**Single layers: search for a set electron affinity**

The target was an electron affinity of 5.37 eV, within 0.10 eV, among 12 single layers. Each candidate was calculated separately with HSEsol in VASP 6.6.1. Structural relaxation had been carried out earlier with a different method, PBEsol. Before the search, the band gap of each candidate was known from earlier calculations. The values were these.

```
candidate,band gap (eV)
RbI,5.0
Ti3SnS8,0.4
MgCl2,7.4
NbReMo2S8,2.2
CaZnBr4,4.7
InTe,2.4
PtSnSe2S2,1.5
GeC,2.8
WMoSe4,2.1
ZrS2,1.8
CdGeBr2Cl4,3.5
P2Se3,2.6
```

The choice of candidates followed earlier results for single layers, in which a larger band gap mostly came with a smaller electron affinity. First, GeC was calculated, giving 2.51 eV. The result fell short of the target, and Ti3SnS8, whose band gap was 0.4 eV, was chosen for its smaller band gap. It gave 6.11 eV. The linear estimate from the last two results pointed to a band gap of about 0.9 eV, and PtSnSe2S2, whose band gap was 1.5 eV, came closest of the remaining crystals. It gave 4.53 eV. The search was stopped at this point. Judged by the results and by the rule behind the search, the crystal sought should have had a band gap from 0.4 eV to 1.5 eV. None of the untried candidates lay within these bounds. The closest value recorded, 6.11 eV, belonged to Ti3SnS8.